The question is which of 9 crystals of space group P-6m2 has a density of 5.591 g/cm³, within 0.200 g/cm³. The density is calculated for one candidate at a time with PBE in GPAW. As a guide, the mean atomic mass of all candidates is listed here.

```json
[
  {"candidate": "AlGaIn2Se6", "mean atomic mass (u)": 80.0},
  {"candidate": "LaGePb", "mean atomic mass (u)": 139.6},
  {"candidate": "Mn2PI", "mean atomic mass (u)": 66.9},
  {"candidate": "MgSi3", "mean atomic mass (u)": 27.1},
  {"candidate": "Na4IN", "mean atomic mass (u)": 38.8},
  {"candidate": "ScZn2Se3F", "mean atomic mass (u)": 61.7},
  {"candidate": "Sc2BeP2Se", "mean atomic mass (u)": 40.0},
  {"candidate": "Na4NCl", "mean atomic mass (u)": 23.6},
  {"candidate": "AlCo2Cu", "mean atomic mass (u)": 52.1}
]
```

In crystals of space group P-6m2, the mean atomic mass and density have tended to move together in earlier results: a higher mean atomic mass mostly means a higher density. That guides the search. The first candidate is MgSi3, with a density of 2.716 g/cm³. This is too low. Going to a higher mean atomic mass leads to Mn2PI, at 66.9 u, which gives 5.547 g/cm³. With this result the crystal counts as a match for 5.591 g/cm³, and no further candidates need to be checked.